We looked for a crystal with a minimum direct gap of 1.695 eV, give or take 0.100 eV, among 12 crystals of space group Cc. Candidates were calculated one by one with PBE in the unnamed code. Earlier calculations give the volume per atom of each candidate, listed below.

| candidate | volume per atom (Å³) |
|---|---|
| Ga2S3 | 22.86 |
| Si3Ge3N8 | 11.71 |
| Lu4NbGaO10 | 14.87 |
| BaSrIn2O5 | 16.79 |
| Al2S3 | 22.51 |
| Hf3Ge3N8 | 14.95 |
| BaPI | 36.78 |
| Au2BiSbSe4 | 32.11 |
| TaAlN2O | 16.57 |
| GaCuSeS | 20.83 |
| AsPO5 | 15.23 |
| Cs3La3Si2Cl4 | 39.21 |

In earlier results for crystals of space group Cc, the ones with a larger volume per atom have mostly had a smaller minimum direct gap. We use this to pick the next candidate. We start with Cs3La3Si2Cl4, which gives 0.768 eV. The result is below the target, so the next candidate should have a smaller volume per atom. Au2BiSbSe4, with 32.11 Å³, comes out at 1.057 eV. The last two results, joined by a straight line, point to a volume per atom near 16.44 Å³. Of the remaining crystals, TaAlN2O fits best (16.57 Å³). Its result is 3.144 eV. Too high. We move to a larger volume per atom and try Ga2S3 (22.86 Å³), which gives 1.678 eV. So this is the crystal we were looking for.